Calculations with LAK in VASP are used to determine the pressure at which the volume per atom of SnO2 (rutile) equals 11.882 Å³, within 0.040 Å³. Only a limited set of settings is available for the calculations, namely 0, 4, 8 and 12 GPa.

First, the calculation is carried out at 0 GPa. The result is 12.234 Å³. It is known that pressure lowers the volume per atom. With the current value too high, the setting is therefore moved to 4 GPa, and 12.007 Å³ is obtained. The linear estimate from the last two runs is about 6.2 GPa. Since 8 GPa is the nearest available setting, it is chosen, and it gives 11.803 Å³. The target of 11.882 Å³ cannot be met with the available settings. It falls between the results for the adjacent settings 4 GPa and 8 GPa, neither of which is close enough. The setting 8 GPa is the nearest, with 11.803 Å³. By straight-line interpolation, the target would be reached at about 6.5 GPa.